### Worked example: choosing from single layers that contain sulfur by electron affinity

Here we search 11 single layers that contain sulfur for an electron affinity of 6.0 eV, allowing 0.1 eV either way. Every calculation is an LAK run in VASP 6.6.1, made for one candidate before moving on. The crystal structures had been relaxed beforehand with PBE.

The following table lists the band gap of the candidates, as found in earlier calculations.

```
candidate	band gap (eV)
Sc4Se3S3	2.12
InS	2.38
HfSnS4	1.02
WMoTe2S2	1.40
Ge2SeS	1.69
Zr2Se3S	1.02
Bi3Sb3Se8S	1.09
ZrSnS4	0.93
TiSnS4	0.65
MoS3	1.42
ZrHf3S8	1.81
```

Previous results for single layers that contain sulfur suggest that a larger band gap generally accompanies a smaller electron affinity. The choice of candidate is guided by this.

The search opens with Sc4Se3S3, which gives 4.9 eV. The result is below the target. The next candidate should have a smaller band gap, and MoS3, at 1.42 eV, gives 5.5 eV. The straight line through the last pair of results reaches the target at a band gap of about 0.84 eV. We therefore take ZrSnS4, whose band gap is 0.93 eV, and find 6.2 eV. A straight line through the last two results puts the target at a band gap of about 1.07 eV. Of the candidates left, Bi3Sb3Se8S (1.09 eV) comes nearest, and it gives 4.7 eV. That is too low, so we turn to a crystal with a smaller band gap: HfSnS4, whose band gap is 1.02 eV. It gives 6.1 eV. This is the crystal that meets the target of 6.0 eV, and we stop after five runs.